At which biaxial strain in the (001) plane does PdPtSiGe (Pm) attain a mean nearest-neighbour distance of 2.4511 Å within 0.0008 Å? I address this question with PBEsol in GPAW. The settings available to me were -2, -1, 0, +1 and +2 %, and I have no results in between.

At 0 %, the first calculation yields 2.4475 Å. At this point my result was too low. It is known that stretching a crystal usually moves its atoms apart, so the next setting I chose was +2 %, and it yielded 2.4549 Å.

Following a straight line through the last two runs, the target should lie near +1.0 %. The nearest available setting, +1 %, gives 2.4515 Å. This matches the target of 2.4511 Å within the tolerance, so I stopped the search after three runs.